## Identifying a crystal with a set formation energy among crystals that contain lead

One at a time, 12 crystals that contain lead are calculated with SevenNet-0 in SevenNet until one gives a formation energy of -1.6582 eV/atom within 0.0700 eV/atom.

The table below lists the known mean atomic mass of every candidate.

| candidate | structure | mean atomic mass (u) |
|---|---|---|
| Pb2Bi | P6/mmm | 207.8 |
| ZrAl2PbO6 | R32 | 44.8 |
| Cs2CdPbBrCl5 | Pmmm | 84.3 |
| MgPb3O4 | P4/mmm | 88.7 |
| CsKPbH6O6 | R3 | 32.1 |
| Mg2PbTe2Se | Cm | 98.3 |
| Zr2SnPbO6 | P4/mmm | 60.4 |
| Pb6SeS5 | P2/m | 123.5 |
| Pb3TeSe2 | P2_1/m | 151.2 |
| ZrSnPb2O6 | I4mm | 72.0 |
| SiPbB2O6 | R-3 | 35.3 |
| Pb6SeS5 | C2/m | 123.5 |

Guided by earlier results for crystals that contain lead, in which a higher mean atomic mass mostly accompanies a higher formation energy, the search picks candidates accordingly. The first candidate, Pb2Bi, gives a formation energy of 0.0414 eV/atom. Since the value is too high, Mg2PbTe2Se is tried next, having a lower mean atomic mass of 98.3 u. It yields -0.7675 eV/atom. A lower mean atomic mass is needed, and ZrAl2PbO6 (44.8 u) is calculated next, returning -2.5594 eV/atom. A straight line through the last two results puts the target at a mean atomic mass of about 71.7 u. Closest among those left is ZrSnPb2O6 (72.0 u), which gives -1.9572 eV/atom. Following a straight line through the last two results points to a mean atomic mass of roughly 85.5 u. The nearest candidate, Cs2CdPbBrCl5 with 84.3 u, gives -1.5445 eV/atom. Combining the completed calculations with the search criterion places the mean atomic mass of the sought crystal between 72.0 u and 84.3 u. None of the untested candidates lies within this window. Among the crystals computed so far, Cs2CdPbBrCl5 came closest, with -1.5445 eV/atom.